Target: a maximum zone-centre phonon frequency without LO shift of 907.4 cm⁻¹, within 20.0 cm⁻¹. The candidates are 15 crystals that contain zirconium. Their maximum zone-centre phonon frequency without LO shift is calculated one by one with MACE-MPA-0 in MACE. Earlier calculations give the mean nearest-neighbour distance of each candidate. The table lists them.

```
candidate,structure,mean nearest-neighbour distance (Å)
ZrHfTi2N4,P4mm,2.120
SrZrTiPbO6,Pmm2,2.071
ZrO2,fluorite,2.233
ZrHfSi2O8,I-4m2,1.725
ZrHfCuP,P2_1/m,2.517
ZrC,P6_3mc,2.174
KLaZrHfO6,F-43m,2.237
Mg2ZrO4,Imma,2.058
Zr2HfPb3S9,P3m1,2.580
ZrHfNb2N4,Pmm2,2.236
ZrNbO4,P-4m2,2.070
Sc2ZrCoO6,Fm-3m,2.057
ZrHf2TaN4,P3m1,2.244
Zr2Fe2AsI,R3m,2.516
ZrHf2Pb3O9,P4/mmm,2.252
```

The candidates are crystals that contain zirconium. For such crystals that contain zirconium, earlier results link a larger mean nearest-neighbour distance with a lower maximum zone-centre phonon frequency without LO shift in most cases. The choice relies on this link.

The opening candidate is Mg2ZrO4, with a result of 629.5 cm⁻¹.

The result is below the target. So a crystal with a smaller mean nearest-neighbour distance comes next: ZrHfSi2O8, at 1.725 Å. It yields 959.5 cm⁻¹.

Too high. The next pick is Sc2ZrCoO6, whose mean nearest-neighbour distance is larger, at 2.057 Å. The result is 914.0 cm⁻¹.

This is the crystal sought. The search is complete.